The aim here is to find the biaxial strain in the (001) plane that gives GaInP2 (I-42d) a strain normal to the plane of -1.77 % within 0.30 %. All calculations were done with PET-OMAD-S in UPET. Only -3, -1.5, +1.5 and +3 % can be used as settings.

At -3 %, the first calculation yields 3.22 %.

I found the value to be too high. As a crystal that is stretched in a plane usually gets thinner across it, the next setting to try was +1.5 %, and it gave -1.73 %. The value is within the tolerance, so the search was complete after two runs.